At which share of Hf replaced by Zr does the density of Hf4NbC3N2 (Imm2) come to 9.39 g/cm³, to within 0.30 g/cm³? This question is addressed through PET-MAD-S 1.6 calculations carried out in UPET 0.3.1. It should be noted that results can be obtained only at 0, 25, 50, 75 and 100 %.

The initial run was made at 25 % and produced 10.80 g/cm³.

This value is too high, and a single run does not show in which direction to proceed. A second run was therefore made at 50 %, giving 9.53 g/cm³. The result is within the tolerance, so no further runs are required.